The aim was to find, among 10 crystals that contain scandium, one whose elastic constant C13 is 97.71 GPa to within 2.00 GPa. I used HSE06 in the unnamed code and calculated one candidate at a time. The following table shows, for every candidate, the formation energy known from earlier calculations.

```
candidate  structure  formation energy (eV/atom)
ScHfSn        P4/nmm                      -0.570
Ca2ScBiO6        R-3                      -2.468
CuScO2          R-3m                      -2.550
YScCO         P6_3mc                      -1.959
Sc4GaN5         R-3m                      -1.678
ScHfAl        P4/nmm                      -0.233
ScAgS2          P3m1                      -1.433
ScAgO2          R-3m                      -2.402
ScSiO           R-3m                      -2.180
ScAuO2          R-3m                      -2.334
```

I relied on a trend seen in earlier results for crystals that contain scandium: where the formation energy is higher, the elastic constant C13 mostly falls.

1. A first run for ScAuO2 gives 107.89 GPa.
2. Since the result is too high, the next candidate has a higher formation energy. I chose YScCO (-1.959 eV/atom), which gives 95.82 GPa.

This crystal meets the target of 97.71 GPa, and I ended the search here.